Screening magnesium-doped crystals that contain nitrogen for one particular maximum gap near the Fermi level

Among 9 magnesium-doped crystals that contain nitrogen, we look for a maximum gap near the Fermi level of 4.054 eV, within 0.080 eV. Calculations with r2SCAN in the unnamed plane-wave code handle one candidate at a time.

Previous work has computed the change in volume per atom for each candidate. The table collects these values.

| candidate | crystal structure | defect | change in volume (%) |
|---|---|---|---|
| ScAl2In3N6 | P31m | Mg-doped, cell of 36 atoms | -1.129 |
| GaN | zinc blende | Mg-doped, cell of 32 atoms | 0.740 |
| YScIn2N4 | R-3m | Mg-doped, cell of 32 atoms | -0.194 |
| GaAl3N4 | Pm | Mg-doped, cell of 32 atoms | 1.413 |
| ScAl2GaN4 | Pm | Mg-doped, +3% biaxial strain in the (010) plane, cell of 32 atoms | -1.064 |
| Sc2InN3 | P-3m1 | Mg-doped, cell of 48 atoms | -0.683 |
| Sc3InN4 | Pmm2 | Mg-doped, +2% biaxial strain in the (001) plane, cell of 32 atoms | -0.295 |
| YSc3AlN5 | Cm | Mg-doped, cell of 30 atoms | -0.405 |
| Ga2InN3 | P3m1 | Mg-doped, cell of 36 atoms | -1.280 |

For magnesium-doped crystals that contain nitrogen, the change in volume per atom and the maximum gap near the Fermi level tend to rise together. Earlier results show that a larger change in volume per atom mostly means a larger maximum gap near the Fermi level. The search follows that hint. We start with Mg-doped YSc3AlN5. The calculation gives 0.907 eV. That is too low, so the next candidate should have a larger change in volume per atom. The choice is Mg-doped GaAl3N4, whose change in volume per atom is 1.413 %. It gives 4.006 eV. It lies within the tolerance, so this is the crystal that was sought. The search took two runs.